### Matching a wanted band gap across crystals that contain rubidium

Which of 9 crystals that contain rubidium has a band gap of 4.40 eV within 0.10 eV? Band gap is calculated one candidate at a time with LAK in VASP. Crystal structures relaxed with r2SCAN before these calculations.

Each candidate with its mean atomic mass, known beforehand:

| candidate | structure | mean atomic mass (u) |
|---|---|---|
| RbScHf2O6 | Amm2 | 58.3 |
| CsRbPt3S4 | Cmcm | 103.5 |
| RbLaTa2O7 | P4/mmm | 63.5 |
| RbBiO2 | R-3m | 81.6 |
| CsRbPt3S4 | Fmm2 | 103.5 |
| Rb4Au7Sn2 | R-3m | 150.6 |
| RbBrO3 | R3m | 42.7 |
| RbO | Immm | 50.7 |
| CsRbBr2O6 | R3m | 47.4 |

For crystals that contain rubidium, earlier results link a higher mean atomic mass mostly to a smaller band gap. The choice of candidates follows this.

The first candidate, Rb4Au7Sn2, gives 0.00 eV. Below the target, so a lower mean atomic mass is tried next. CsRbBr2O6, at 47.4 u, gives 4.49 eV. This crystal is the one looked for, and the search ends here.